# Memo: biaxial strain in the (001) plane needed to reach a target mean nearest-neighbour distance for ZrHf3O8 (C2/m)

To find the biaxial strain in the (001) plane that brings the mean nearest-neighbour distance of ZrHf3O8 (C2/m) to 2.062 Å (within 0.001 Å), a series of LDA calculations was run in Quantum ESPRESSO 7.5. Only the following settings can be checked: -3, -2, -1 and 0 %.

At 0 %, the starting point, the result is 2.067 Å. The value so far is too high. Since stretching a crystal usually moves its atoms apart, the next run moves to -2 %, which gives 2.055 Å. The next setting comes from a straight line through the last two runs, which hits the target at roughly -0.8 %. Nearest available is -1 %, with 2.062 Å. That is within tolerance of the target, so the search stops here.